Which thickness of a hydrogen-capped film with (10-11) faces gives C (R-3) the band gap we want

Using r2SCAN in GPAW 26.7.0, we look for the thickness of a hydrogen-capped film with (10-11) faces at which C (R-3) reaches a band gap of 3.47 eV, allowing 0.03 eV either way. The available settings are 3.9, 7.1, 10.2 and 13.4 Å, and no others can be run.

The first result, at 13.4 Å, is 3.36 eV.

The first run already used the setting at one end of the range, and the result came out too low. That leaves only the settings on one side, so the next run uses 10.2 Å, which gives 3.47 eV.

The target of 3.47 eV is met within the tolerance, and the search ends here.